### Target lattice parameter a: a search over crystals with the Heusler structure

Target: a lattice parameter a of 6.6767 Å, within 0.0300 Å. Candidates: 13 crystals with the Heusler structure. Each is calculated with PBEsol in CP2K 2026.2, one at a time.

Known values of the mean atomic mass for all candidates:

| candidate | mean atomic mass (u) |
|---|---|
| LiPd2Ge | 73.10 |
| LiPd2Pb | 106.75 |
| LuPd2Sn | 126.63 |
| LiCrRu2 | 65.27 |
| LuPd2Pb | 148.75 |
| LiPd2Si | 61.97 |
| ScHgPd2 | 114.60 |
| LuInPd2 | 125.66 |
| TiAl2Pt | 74.23 |
| AlFe2W | 80.63 |
| Sc2NiPd | 63.76 |
| LiIn2Ru | 84.41 |
| LiPd2Sn | 84.62 |

Among crystals with the Heusler structure, earlier results link a higher mean atomic mass to a larger lattice parameter a in most cases. We use this to choose. The search begins with TiAl2Pt. The calculated lattice parameter a is 6.1959 Å. The value is below the target, so we pick a higher mean atomic mass. ScHgPd2 has 114.60 u and gives 6.4908 Å. Linear estimate: a mean atomic mass of about 140.05 u. Nearest candidate left: LuPd2Pb, with 148.75 u. Result: 6.7541 Å. Too high. Next is LuPd2Sn, whose mean atomic mass is lower at 126.63 u. The result is 6.6684 Å. This meets the target of 6.6767 Å. The search ends here.